Among 10 films that contain magnesium, which one has a band gap of 1.3 eV (within 0.1 eV)? We compute candidates singly with PBEsol in VASP 6.6.1. Earlier calculations supply the mean nearest-neighbour distance for all candidates. We list them in the table below.

<table>
<tr><th>candidate</th><th>crystal structure</th><th>film</th><th>mean nearest-neighbour distance (Å)</th></tr>
<tr><td>MgBi(11-20)</td><td>–</td><td>9 Å, Mg at the surface</td><td>3.0039</td></tr>
<tr><td>MgCdHgTe3(010)</td><td>Imm2</td><td>9.2 Å</td><td>2.7626</td></tr>
<tr><td>MgBeFe2Ni2Si2(110)</td><td>–</td><td>8 Å, Mg at the surface</td><td>2.2983</td></tr>
<tr><td>MgGeO3(001)</td><td>C2/c</td><td>10.2 Å</td><td>1.7934</td></tr>
<tr><td>MgCdSe2(100)</td><td>Pmn2_1</td><td>8.5 Å</td><td>2.5445</td></tr>
<tr><td>MgSc6Al3Ag2(110)</td><td>–</td><td>7 Å, Ag at the surface</td><td>2.8830</td></tr>
<tr><td>MgCdTe2(11-20)</td><td>P3m1</td><td>9.2 Å</td><td>2.7513</td></tr>
<tr><td>MgHg2Te3(100)</td><td>I-4m2</td><td>9.2 Å</td><td>2.7634</td></tr>
<tr><td>MgCd3O4(010)</td><td>Amm2</td><td>8.6 Å</td><td>2.0312</td></tr>
<tr><td>ScAlMgO4(11-20)</td><td>R3m</td><td>8.1 Å</td><td>1.8986</td></tr>
</table>

To choose candidates, we use a trend from earlier results: among films that contain magnesium, a larger mean nearest-neighbour distance mostly comes with a smaller band gap.

ScAlMgO4(11-20) comes first. Its band gap is 3.7 eV. We need a larger mean nearest-neighbour distance and take MgCdTe2(11-20), with 2.7513 Å. It returns 2.1 eV. Since the value is too high, we choose MgSc6Al3Ag2(110), with a larger mean nearest-neighbour distance of 2.8830 Å, and obtain 0.0 eV. Fitting a straight line to the last two results places the target at a mean nearest-neighbour distance of about 2.8015 Å. MgHg2Te3(100), at 2.7634 Å, is the closest of those left, and its result is 1.0 eV. A straight line through the last two results places the target at a mean nearest-neighbour distance of about 2.7275 Å. Among the remaining candidates, MgCdHgTe3(010) comes nearest, with 2.7626 Å, and gives 1.3 eV. The result satisfies the target 1.3 eV, so the search ends here. It takes five runs.